Out of 8 crystals of space group P4mm, which one has a band gap of 0.811 eV within 0.040 eV? Candidates are calculated one at a time with PBEsol in FLEUR to answer this. The geometries used here come from an earlier relaxation with r2SCAN. The mean atomic mass, known beforehand for all candidates, is given in the table below.

| candidate | mean atomic mass (u) |
|---|---|
| TiCuRuW | 99.08 |
| K2Mg2SbP | 46.59 |
| NbAlRhRu | 80.97 |
| Cs2Mg2SbP | 77.86 |
| Na2Mg2SbP | 41.22 |
| Rb2Mg2SbP | 62.05 |
| WMoSi3Ge | 72.78 |
| Al7NiPt2Ru4 | 74.43 |

Earlier results for crystals of space group P4mm show that those with a higher mean atomic mass mostly have a smaller band gap, which helps guide the choice of the next candidate.

Starting with WMoSi3Ge, the calculation gives 0.000 eV.

The result is too low, so a crystal whose mean atomic mass is lower comes next. That is Na2Mg2SbP (41.22 u), which gives 0.812 eV.

Since this meets the target value 0.811 eV, the search is finished.